Among 11 crystals of space group I-4m2, the search looks for an effective electron mass of 2.105 mₑ, within 0.020 mₑ. Each candidate receives its own calculation with r2SCAN in VASP. Earlier calculations provide the minimum direct gap of every candidate. The table shows these values.

| candidate | minimum direct gap (eV) |
|---|---|
| ScNbSi2O8 | 3.5 |
| Cd2HgTe2Se | 0.4 |
| ScTaO4 | 3.5 |
| YAl2In2N5 | 1.4 |
| In5AsP4 | 0.8 |
| LiLaTa2O7 | 3.0 |
| MgZn4O5 | 1.5 |
| LiLaV2O7 | 0.8 |
| CaMgNF | 1.5 |
| Zn5Te4Se | 1.6 |
| LiLaNb2O7 | 2.3 |

In earlier results for crystals of space group I-4m2, the effective electron mass is mostly larger when the minimum direct gap is larger. The candidates are chosen with this in mind. The search starts with LiLaNb2O7, whose effective electron mass comes out at 0.542 mₑ. Since the value lies below the target, the search picks ScNbSi2O8, whose minimum direct gap of 3.5 eV is larger. It gives 2.105 mₑ. The crystal therefore fits the target, which ends the search.